Calculations with r2SCAN in VASP were run on one candidate at a time to find which of 13 crystals that contain phosphorus had a minimum direct gap of 2.319 eV, within 0.060 eV.

Values of mean atomic mass, available in advance for all candidates, are listed here.

| candidate | structure | mean atomic mass (u) |
|---|---|---|
| Al3Ga2InP6 | Pm | 43 |
| Ga2PN | P-4m2 | 46 |
| KCdP | P4/nmm | 61 |
| YGaP2 | P-4m2 | 55 |
| Al3Ga3AsP5 | P3m1 | 43 |
| Al3InP4 | Amm2 | 40 |
| ZnGeP2 | I-42d | 50 |
| CaSiAsP | I2_12_12_1 | 44 |
| Al2GaP2N | Imm2 | 33 |
| Al2GaP3 | I-4m2 | 36 |
| Ga3AsP2 | P3m1 | 58 |
| Na3PN2O6 | Imm2 | 19 |
| Al2GaInSb2P2 | Cm | 68 |

For crystals that contain phosphorus, earlier results indicated that minimum direct gap mostly fell as mean atomic mass rose, with a higher mean atomic mass giving a smaller minimum direct gap. Candidates were chosen accordingly.

Ga2PN was calculated first and gave 0.928 eV.

The result was below the target, so the next candidate had a lower mean atomic mass. This was Al2GaP2N (33 u), which gave 1.202 eV.

The value was too low. The search moved to a lower mean atomic mass with Na3PN2O6 (19 u), which gave 2.773 eV.

The search ended without a match. Based on the results so far and the rule that guided the search, the wanted crystal was expected to have a mean atomic mass between 19 u and 33 u, but none of the untried candidates fell in that range. The closest result was that of Na3PN2O6, at 2.773 eV.